I want to find which of the 9 crystals of space group Amm2 reaches a maximum zone-centre phonon frequency without LO shift of 456.6 cm⁻¹, within 10.0 cm⁻¹. To answer this I calculate one candidate at a time with PET-OMat-S in UPET.

The candidates and their bulk moduli, taken from earlier calculations, are listed below.

| candidate | bulk modulus (GPa) |
|---|---|
| TiNb2CN2 | 264.85 |
| Y3Hf3CoHg2 | 66.52 |
| TiVSi4 | 141.93 |
| Ni5RhMo2 | 228.48 |
| Mg5Ag3 | 50.65 |
| ZrTi9Ge6 | 124.15 |
| TiCrMo2B4 | 259.06 |
| TiMn5Sn2 | 65.24 |
| Ti2VSi3 | 144.67 |

Earlier results for crystals of space group Amm2 show that those with a higher bulk modulus mostly have a higher maximum zone-centre phonon frequency without LO shift. I used this to guide the choice. The first candidate is Mg5Ag3, with a maximum zone-centre phonon frequency without LO shift of 257.2 cm⁻¹. The value lies below the target, which points to a higher bulk modulus. The next candidate is TiVSi4, with 141.93 GPa, and it yields 455.0 cm⁻¹. This crystal meets the criterion, so I stopped after two runs.